## Pressure as a control on the mean nearest-neighbour distance of Al2Ga3Sb2As3 (I-4m2)

Calculations with PBE in VASP 6.6.1 serve to locate the pressure at which Al2Ga3Sb2As3 (I-4m2) reaches a mean nearest-neighbour distance of 2.5060 Å, within 0.0040 Å. Only the settings 0, 1.5, 3 and 6 GPa were available for the runs.

The search begins at 0 GPa, with a result of 2.5468 Å. The value so far is too high. Since pressure usually brings the atoms closer together, the next setting is 1.5 GPa, which gives 2.5246 Å. From a linear estimate through the last two runs, the target lies near 2.8 GPa, so the next run is at 3 GPa, the closest setting available. It gives 2.5050 Å. With this value inside the tolerance, the search stops after three runs.